## Adjustment of the volume per atom of Si4Ge3Sn4C5 (P3m1) by pressure

At which pressure does the volume per atom of Si4Ge3Sn4C5 (P3m1) come to 16.69 Å³, to within 0.05 Å³? Calculations with rev-vdW-DF2 in VASP 6.6.1 are used to answer this. Calculations are available only at the following settings: 0, 1.5, 3 and 6 GPa.

A first calculation at 0 GPa returns 17.30 Å³.
So far the result is too high. It is known that pressure lowers the volume per atom. The search therefore moves to 1.5 GPa, which yields 16.99 Å³.
Linear estimation from the two latest results suggests a setting of about 3.0 GPa. The nearest one available, 3 GPa, returns 16.71 Å³.
This value meets the target of 16.69 Å³ within the tolerance, which concludes the search.